Target band gap for NaSn2BiO6 (P4mm): search over pressure

The aim is to find the pressure at which NaSn2BiO6 (P4mm) has a band gap of 1.43 eV, to within 0.02 eV. Calculations use PBE in CP2K. The crystal structures had been relaxed with r2SCAN before these calculations. Only the settings 0, 1.5, 3 and 4.5 GPa can be computed, and the search is restricted to them.

We start at 0 GPa and obtain 1.09 eV. Run one was made at the edge of the available settings. Its value was too low, which leaves settings on one side only. Setting 3 GPa comes next and gives 1.32 eV. Drawing a straight line through the last two points gives about 4.4 GPa. The nearest setting we can use, 4.5 GPa, yields 1.43 eV. This is within the tolerance, so the search stops here.